Which of 13 films with (110) faces that contain oxygen has an ionisation energy of 6.81 eV, within 0.10 eV? The ionisation energy is calculated with LAK in VASP, one candidate at a time. Structures were relaxed beforehand with PBEsol. For every candidate, the band gap is already available from previous calculations and is listed below.

```
candidate       crystal structure                    film  band gap (eV)
Si4AsN3O2(110)                  –  9 Å, As at the surface           1.11
In2O3(110)                   C2/m                   6.4 Å           1.85
TiO2(110)                I4_1/amd                   6.7 Å           2.73
Ta2O5(110)                   Cmmm                  11.1 Å           3.08
MgO(110)                rock salt                  13.4 Å           2.56
MgV2O6(110)                  C2/m                   6.5 Å           3.00
ZrSiO4(110)              I4_1/amd                   9.4 Å           4.82
Si4PN3O2(110)                   –   9 Å, P at the surface           2.44
Cd2As2O7(110)                C2/m                  16.4 Å           2.54
Si4SbN3O2(110)                  –  9 Å, Sb at the surface           0.84
Si2N2O(110)                     –   9 Å, N at the surface           4.31
SiGeO4(110)                C222_1                  15.0 Å           5.01
TiSiO4(110)                  Imm2                  14.6 Å           0.97
```

Earlier results for films with (110) faces that contain oxygen show that those with a larger band gap mostly have a higher ionisation energy. This guides the choice of candidates. ZrSiO4(110) comes first and gives 8.23 eV. The value exceeds the target, so the next candidate has a smaller band gap. Ta2O5(110), at 3.08 eV, gives 6.83 eV. The crystal fits the target 6.81 eV. The search is finished.